Which of the crystals of space group P3m1 that contain cobalt has the wanted formation energy

A formation energy of −0.303 eV/atom, within 0.020 eV/atom, is wanted from one of 11 crystals of space group P3m1 that contain cobalt. Calculations with PBEsol in VASP 6.6.1 test the candidates one after another.

From earlier calculations, the candidates have these mean nearest-neighbour distances:

```
candidate   mean nearest-neighbour distance (Å)
ZnCoO2                                    1.948
CoNiIrSi6                                 2.316
ZrTiTa2Co8                                2.463
Al6CoRu3                                  2.471
Co3Ni4Si4                                 2.280
CoNi3SiGe                                 2.320
Co2SO                                     1.947
Al3CoAg                                   2.471
Al4CoCu3                                  2.538
Fe2Co5Pd3                                 2.479
Co7Pd2Sn3                                 2.497
```

Earlier results for crystals of space group P3m1 that contain cobalt link the two properties: a larger mean nearest-neighbour distance usually means a higher formation energy. We use this to choose. We start with ZnCoO2, which gives −1.038 eV/atom. This lies below the target. We move to a larger mean nearest-neighbour distance and pick ZrTiTa2Co8 (2.463 Å). It gives −0.292 eV/atom. This is the crystal we looked for.